Which of these 8 crystals that contain silicon comes to an effective hole mass of 1.35 mₑ within 0.05 mₑ? Candidates are taken one at a time, with SCAN calculations in VASP. The geometries used here come from an earlier relaxation with r2SCAN.

Values of band gap already calculated for the candidates:

```
candidate      structure  band gap (eV)
ZrSi2SnSO7            Cm           2.23
Si3GeO8               C2           5.48
SiGe2SnO8           Pmmn           2.45
Si4GeSn             P3m1           0.37
SiSbAsO7            P6_3           2.90
ZrSi4Sn3S2O14         Pm           1.79
HfSi2GeO8           Pmmm           2.25
SiGeO4            P2_1/c           3.80
```

As a guide: in earlier results for crystals that contain silicon, a larger band gap usually came with a larger effective hole mass.

Starting with HfSi2GeO8: 1.70 mₑ.

Since that is too high, ZrSi4Sn3S2O14 is run next for its smaller band gap (1.79 eV). It gives 1.26 mₑ.

On a straight line through the last two results, the target would lie at a band gap of roughly 1.88 eV. Among the remaining candidates ZrSi2SnSO7 comes closest, with 2.23 eV. It gives 1.35 mₑ.

That is the one. Three runs in all.